For MgZn4SeS4 (R3m), I searched for the biaxial strain in the (0001) plane that gives a density of 4.06 g/cm³ within 0.01 g/cm³, using PBEsol in VASP. The setting can only take the values -1.2, 0, +1.2 and +2.4 %.

I began at 0 % and got 4.00 g/cm³. The last value is too low, and stretching a crystal usually lowers its density. The next setting is therefore -1.2 %, with a result of 4.06 g/cm³. The target was 4.06 g/cm³, and this result is within the tolerance, which ends the search.